Our candidates are 12 films that contain hafnium. The goal is a density of states near the Fermi level of 0.623 states/eV per atom, within 0.020 states/eV per atom. Each calculation uses r2SCAN in VASP 6.6.1 and covers one crystal.

Here is the mean nearest-neighbour distance of each candidate, as found in earlier calculations.

```
candidate        crystal structure    film  mean nearest-neighbour distance (Å)
Zr3HfNbN5(010)                Imm2   9.0 Å                                 2.20
HfMo2Si6(001)                 C222  13.0 Å                                 2.52
SrHf5(110)                    P2/m   5.6 Å                                 2.89
ZrHf2CN(11-20)                 R3m   8.1 Å                                 2.14
Zr2HfTi3N6(100)               C2/m   4.7 Å                                 2.10
HfAlNi(10-10)                P-62m   5.9 Å                                 2.51
SrHfB2C2(11-20)              P-3m1   8.9 Å                                 1.98
HfAl(110)                     Cmcm   9.3 Å                                 2.72
HfVSi(100)                  P4/nmm   5.4 Å                                 2.56
HfRu(110)                CsCl type   4.5 Å                                 2.64
HfTiN(010)                    Cmmm   7.5 Å                                 2.12
Hf6CN5(100)                   C2/m   6.8 Å                                 2.20
```

Earlier results give us a rule of thumb for films that contain hafnium. When the mean nearest-neighbour distance is larger, the density of states near the Fermi level is mostly higher too. This guides which candidate we try.

First candidate: Zr3HfNbN5(010). Its density of states near the Fermi level is 0.306 states/eV per atom.

The result is too low. We move to a larger mean nearest-neighbour distance and take HfMo2Si6(001) (2.52 Å). It gives 0.359 states/eV per atom.

That is too low. So next we pick a crystal with a larger mean nearest-neighbour distance: HfAl(110), at 2.72 Å. It gives 0.829 states/eV per atom.

Using a straight line through the last two results, we aim for a mean nearest-neighbour distance near 2.63 Å. The best match left is HfRu(110), at 2.64 Å. It gives 0.633 states/eV per atom.

That is close enough to 0.623 states/eV per atom. This crystal is the one we wanted.